### Searching crystals of space group P-43m that contain nitrogen for a target estimated Vickers hardness

Which of 14 crystals of space group P-43m that contain nitrogen had an estimated Vickers hardness of 8.7 GPa, within 1.0 GPa? To find out, we calculated the estimated Vickers hardness of one candidate at a time, using PET-OMAD-S in UPET. We began by looking up the bulk modulus of each candidate, which earlier calculations had already provided. These values are collected here.

\begin{tabular}{lr}
\hline
candidate & bulk modulus (GPa) \\
\hline
InB3N4 & 269.55 \\
Ga4AsN3 & 132.45 \\
Ga4SbN3 & 117.03 \\
Ga4PN3 & 141.10 \\
Ga4As3N & 81.96 \\
In4PN3 & 107.21 \\
Al4P3N & 101.47 \\
In4AsN3 & 100.72 \\
In4As3N & 66.94 \\
In4P3N & 76.54 \\
B4AsN3 & 264.20 \\
GaB3N4 & 307.43 \\
AlB3N4 & 303.56 \\
B4PN3 & 280.03 \\
\hline
\end{tabular}

Among crystals of space group P-43m that contain nitrogen, a higher bulk modulus had mostly gone together with a higher estimated Vickers hardness in earlier results. This pattern helped us decide which candidate to try.

Our first calculation was for In4PN3, which gave 5.8 GPa.

The last value was too low, so we looked for a higher bulk modulus. With 132.45 GPa, Ga4AsN3 fit, and it gave 10.2 GPa.

A straight line through the last two results put the target at a bulk modulus of about 123.85 GPa. Of the candidates left, Ga4SbN3 came nearest (117.03 GPa), and it gave 8.7 GPa.

This was the crystal we had been looking for, so the search stopped here.